The aim is to find the biaxial strain in the (0001) plane at which BaAl2B2O7 (R32) has a volume per atom of 14.497 Å³, within 0.040 Å³. The volume per atom is calculated with PBEsol in VASP. The available settings are restricted to -3, -1.5, 0, +1.5 and +3 %.

Starting point: 0 %, with a result of 14.836 Å³. -3 % is chosen next because the value so far is too high and stretching a crystal usually gives it more volume. It gives 14.470 Å³. This is within the tolerance of the target, and the search stops after two runs.